A chosen formation energy sought among crystals that contain boron

For 13 crystals that contain boron, the aim was to find one with a formation energy of 0.915 eV/atom, within 0.060 eV/atom. The formation energy was obtained one candidate at a time, with r2SCAN+rVV10 in VASP.

Earlier calculations have already provided the mean nearest-neighbour distance of every candidate. These values are listed here:

```
candidate  structure  mean nearest-neighbour distance (Å)
InBPN           Pmm2                                 1.88
BN               R3m                                 1.44
In5BN6            R3                                 1.91
BP           WC type                                 2.18
AlGa2BN4        P3m1                                 1.77
AlBN2           Pmma                                 1.54
NaB         P6_3/mmc                                 2.14
Ga3B3P2N4       P3m1                                 1.74
ScBN2           Pmm2                                 1.61
InB2As3         Fmm2                                 2.05
GaB5AsN5        P3m1                                 1.68
BAsN2            R3m                                 1.70
AlB2N3         P-3m1                                 1.59
```

The candidates were chosen with the help of earlier results for crystals that contain boron, in which a larger mean nearest-neighbour distance mostly goes together with a higher formation energy.

For InB2As3, the first candidate, the formation energy came out as 0.360 eV/atom. Too low, so the search moved to a larger mean nearest-neighbour distance, choosing BP at 2.18 Å. It gave 0.954 eV/atom. This crystal is therefore the one that was looked for, and the search was ended there.